Calculations with VASP at the PBEsol level are applied to 9 crystals of space group Pm-3m that contain fluorine, one at a time, to find a crystal whose volume per atom is 12.8 Å³ within 0.5 Å³. The table below gives the mean atomic mass of each candidate, which is known beforehand.

```
candidate  mean atomic mass (u)
Cd3PbF8                    58.0
Mg3CdF8                    28.1
K4BrF3                     36.7
K4ClF3                     31.1
Na4HF3                     18.7
K4IF3                      42.5
Sr3PbF8                    51.8
NaLi3F4                    15.0
Ca3CdF8                    32.1
```

The choice of candidates was guided by earlier results for crystals of space group Pm-3m that contain fluorine, in which a higher mean atomic mass is mostly accompanied by a larger volume per atom.

The first calculation, for NaLi3F4, returns 9.4 Å³.

Since the target is undershot, the next candidate is Na4HF3, whose mean atomic mass is higher at 18.7 u, and it returns 12.6 Å³.

The calculation for Na4HF3 gives 12.6 Å³, which meets the target, so two runs suffice.